Calculations with G0W0@LDA in ABINIT were used to find, among 14 crystals that contain phosphorus, one whose minimum direct gap is 1.957 eV, within 0.100 eV. One candidate was calculated at a time. The crystal structures had been relaxed with PBE before these calculations were made. The candidates are listed below together with their mean atomic mass, known from before.

| candidate | mean atomic mass (u) |
|---|---|
| ScInPN (P3m1) | 51.19 |
| AlGaInP3 (P3m1) | 50.74 |
| OsP2 (Pnnm) | 84.06 |
| AlB2SbP2 (P3m1) | 38.72 |
| Al2InP3 (P3m1) | 43.62 |
| AlGa2P3 (P3m1) | 43.23 |
| Al2AsP (R3m) | 39.96 |
| InP (wurtzite) | 72.90 |
| Ga2AsP (P-4m2) | 61.34 |
| GaP (wurtzite) | 50.35 |
| AlP (wurtzite) | 28.98 |
| BP (wurtzite) | 20.89 |
| GaP (zinc blende) | 50.35 |
| GaInAsP (Pmm2) | 72.61 |

Earlier results for crystals that contain phosphorus show that those with a higher mean atomic mass mostly have a smaller minimum direct gap, and this was used to guide the choice of candidates. The first calculation was done for Al2AsP and gave a minimum direct gap of 2.574 eV. Too high a result was obtained, and the next candidate, ScInPN, was picked for its higher mean atomic mass of 51.19 u. Its result is 1.752 eV. Too low, so the search moved to a lower mean atomic mass, choosing GaP (wurtzite) at 50.35 u. It gave 1.962 eV. With this value the target of 1.957 eV is reached within the tolerance, and this crystal was taken as the answer after three runs.